## Going through crystals that contain magnesium for one with the wanted formation energy

This search goes through 10 crystals that contain magnesium looking for a formation energy of -1.7163 eV/atom (tolerance 0.0400 eV/atom). Each candidate is calculated on its own, using r2SCAN in VASP. For a start, here is the mean nearest-neighbour distance of each candidate from earlier calculations.

```
candidate,mean nearest-neighbour distance (Å)
Mg2Sc (P6_3/mmc),3.20
Mg3ZnTeSe3 (Imma),2.71
MgZn2Te3 (Imm2),2.67
MgMoN2 (P3m1),2.12
La2MgAu2Sn (P3m1),2.93
Mg2CdGe3O6 (Cm),1.94
MgPb2TeO6 (Fm-3m),2.11
MgCd2Hg3S6 (P3m1),2.53
MgZnSe2 (I-42d),2.49
Ca2MgAsN (P4/mmm),2.43
```

Earlier work on crystals that contain magnesium suggests a rule of thumb: where the mean nearest-neighbour distance is larger, the formation energy is mostly higher too. We follow it here.

We started with MgMoN2. Its formation energy comes out at -0.7057 eV/atom.

The last result is above the target, so the search moves to a smaller mean nearest-neighbour distance. Mg2CdGe3O6, with 1.94 Å, gives -1.7157 eV/atom.

That matches -1.7163 eV/atom within the tolerance, so this is our crystal.